This section determines, by r2SCAN calculations in the unnamed code, the biaxial strain in the (001) plane that brings the c-axis Drude plasma energy of Ti2Ag (I4/mmm) to 4.26 eV with a tolerance of 0.03 eV. Calculations can be run only at the following settings: -1.5, 0, +1.5 and +3 %.

Starting at 0 % yields 4.47 eV. That is too high, but which way to go is not yet known from one run. A trial at -1.5 % gives 4.49 eV.

That moved away from the target, so the search turns round to +1.5 %, giving 4.27 eV. The target is reached to within tolerance, and the search ends.

A summary of the runs, in the order in which they were undertaken, is given in the following table.

| strain (%) | c-axis Drude plasma energy (eV) |
|---|---|
| 0 | 4.47 |
| -1.5 | 4.49 |
| 1.5 | 4.27 |